Looking for the pressure that gives CeRuPO (P4/nmm) a mean nearest-neighbour distance of 2.2786 Å (within 0.0020 Å). Using PBEsol in GPAW 26.7.0. Settings are limited to 0, 5, 10, 15 and 20 GPa. Other values cannot be run.

Run 1, at 20 GPa, gives 2.2682 Å. The result is too low. From physics, pressure usually brings the atoms closer together. So the search goes to 15 GPa. It gives 2.2783 Å. The result is within the tolerance. The search is finished after two runs.